The strain normal to the plane of Si4GeSnC4 (P3m1) as a function of biaxial strain in the (10-10) plane

The goal is a strain normal to the plane of 1.61 % for Si4GeSnC4 (P3m1), within 0.10 %. We vary the biaxial strain in the (10-10) plane and calculate with PBEsol in GPAW. Calculations are available only at -2, -1, +1 and +2 %.

The first run, at +1 %, gives −0.64 %. Because a crystal that is stretched in a plane usually gets thinner across it, a result that is too low points to −1 %. That setting gives 0.81 %. A linear estimate from the last two runs gives about −2.1 %. We run at −2 %, the closest setting, and obtain 1.56 %. The target is reached within the tolerance. In total, three runs were made.